The aim is to find the biaxial strain in the (0001) plane at which Ga2TeSe (R3m) attains a density of 5.49 g/cm³ (tolerance 0.01 g/cm³). Calculations with MACE-MPA-0+D3(BJ) in MACE 0.3.16 are used to answer this. The runs were restricted to -2.25, -1.5, -0.75 and 0 %, and no other settings can be evaluated.

The search begins at 0 %, which gives 5.33 g/cm³. At this stage the result is too low. It is known that stretching a crystal usually lowers its density. The search therefore moves to −0.75 %, where the value is 5.38 g/cm³. From the last two runs, a linear estimate puts the target at approximately −2.40 %. The nearest setting that can be used is −2.25 %, which gives 5.49 g/cm³. This lies within the tolerance, and the search ends here.

All runs are summarised in the following table in chronological order.

```
strain (%)	density (g/cm³)
0	5.33
-0.75	5.38
-2.25	5.49
```